Setting the biaxial strain in the (0001) plane to get the target electronic permittivity for YAuO2 (P6_3/mmc)

To see where the electronic permittivity of YAuO2 (P6_3/mmc) comes to 5.551 within 0.010, I varied the biaxial strain in the (0001) plane and calculated each case with PBE in Quantum ESPRESSO. I can't choose the setting freely. The runs can be done at -1.5, 0, +1.5 and +3 % and at no other values.

I started at 0 % and got 5.429. The value was below the target. Since a single run doesn't show the direction, I made a second one at −1.5 %, which gave 5.545. Close enough to the target, so I stopped here.